We want the share of N replaced by P at which the mean nearest-neighbour distance of AlGa2N3 (I-4m2) reaches 2.23 Å, within 0.03 Å, and we find it with PET-OMAD-S+D3(BJ) calculations in UPET. We can only run calculations at 0, 16.7, 50, 83.3 and 100 %, so those are the settings we have to work with.

The first run, at 83.3 %, gives 2.17 Å. That is too low, and one run doesn't tell us which way to go, so we try 16.7 % next, which gives 1.96 Å. That moves the value the wrong way, so we try 100 % on the opposite side and get 2.34 Å. The results for the neighbouring settings 83.3 % and 100 % straddle 2.23 Å, but neither comes within the tolerance. 83.3 % is the closer of the two and gives 2.17 Å. Joining the two results with a straight line, we reach 2.23 Å at about 89 %.